# Searching crystals of space group P-3m1 for a given minimum optical phonon frequency

Out of 9 crystals of space group P-3m1, which one has a minimum optical phonon frequency of 52.3 cm⁻¹, within 4.0 cm⁻¹? We calculate minimum optical phonon frequency one candidate at a time with PET-OMAD-S in UPET 0.3.1.

Here is the bulk modulus of each candidate, from earlier calculations:

| candidate | bulk modulus (GPa) |
|---|---|
| Ca2MgS3 | 64 |
| Zr2TaC2N | 252 |
| NbMo3N4 | 338 |
| Li13Ge5 | 34 |
| MgPb2Se3 | 50 |
| Pd3Si2 | 156 |
| ZnPtGe2 | 85 |
| VMoC2 | 318 |
| Cd3Pd2 | 100 |

In crystals of space group P-3m1, the trend from earlier results is that the minimum optical phonon frequency is mostly higher where the bulk modulus is higher. We'll let that guide the choice.

The first candidate is Ca2MgS3, which gives 126.6 cm⁻¹. The value being too high, the search turns to Li13Ge5, which has a lower bulk modulus (34 GPa). Its calculated value is 49.0 cm⁻¹. So the search stops here: this crystal is the one, found after two runs.